Finding the share of Be replaced by Zn at which BeO (wurtzite) has the desired lattice parameter a

At what share of Be replaced by Zn does the lattice parameter a of BeO (wurtzite) reach 3.02 Å, within 0.03 Å? This is determined by calculations with PBE in Quantum ESPRESSO 7.5. The runs are restricted to the settings 0, 16.7, 50, 83.3 and 100 %. Intermediate values cannot be computed.

The search begins at 16.7 %, with a result of 2.81 Å. The value is too low, but a single run does not indicate the direction. A second run at 0 % gives 2.71 Å. Drawing a straight line through the last two results places the target at about 52 %. The run is made at 50 %, the nearest setting, and gives 3.00 Å. Since this is within the tolerance, the search is closed, having taken three runs in total.